# Identification of a crystal with a given density from among crystals that contain nitrogen

From 9 crystals that contain nitrogen, a crystal is to be identified whose density is 3.15 g/cm³, within 0.09 g/cm³. The density is obtained one candidate at a time from PBE calculations in VASP. The mean atomic mass is known for every candidate and is given in the following table.

```
candidate,structure,mean atomic mass (u)
Mg2Ge2N,P4mm,41.6
GaN,P4_2/mnm,41.9
Mg5SnN2,P6/mmm,33.5
Li4SiN,P-6m2,11.6
Y4N,Pm-3m,73.9
Si5N,I4/mmm,25.7
Ba3N2,Pm-3m,88.0
B5N,F-43m,11.3
Si3N2,P4mm,22.5
```

Since earlier results for crystals that contain nitrogen show that a higher mean atomic mass mostly accompanies a higher density, this relation serves as a guide in choosing among the candidates.

The first candidate is Mg5SnN2, whose density comes out as 3.03 g/cm³. Since the value is too low, a candidate with a higher mean atomic mass is chosen, namely Mg2Ge2N (41.6 u). The calculation gives 3.13 g/cm³. This lies within the tolerance, and the crystal is accordingly the one sought.